Finding the thickness of a film with (11-20) faces at which MgZn3Te2S2 (P3m1) reaches a chosen band gap

Using VASP 6.6.1 with PBE, several runs were made to find the thickness of a film with (11-20) faces at which MgZn3Te2S2 (P3m1) has a band gap of 2.00 eV, allowing a difference of 0.05 eV. It should be kept in mind that runs are possible only at 4.2, 6.3, 8.3 and 10.4 Å.

A first run is made at 6.3 Å, and it gives 2.10 eV. The result lies above the target, but with only one run it is not clear which way to move. A second run at 4.2 Å gives 2.76 eV. Because the last step was in the wrong direction, 8.3 Å, on the opposite side, is tried next. It gives 1.97 eV. This is within the tolerance of the target, so the search ends here.

All of these runs are collected in the following table, in the order they were carried out.

```
thickness (Å)	band gap (eV)
6.3	2.10
4.2	2.76
8.3	1.97
```